For SiO2 (rutile), the density should come to 4.37 g/cm³, within 0.01 g/cm³. Calculations with LDA in SIESTA determine the strain along [110] under uniaxial stress needed. Calculations are available only at the following settings: -1.2, 0, +1.2 and +2.4 %.

The first run, at 0 %, gives 4.33 g/cm³.

The value so far is too low. Since stretching a crystal usually lowers its density, the next run moves to -1.2 %, which gives 4.37 g/cm³. That falls within the tolerance, which ends the search. It took two runs in total.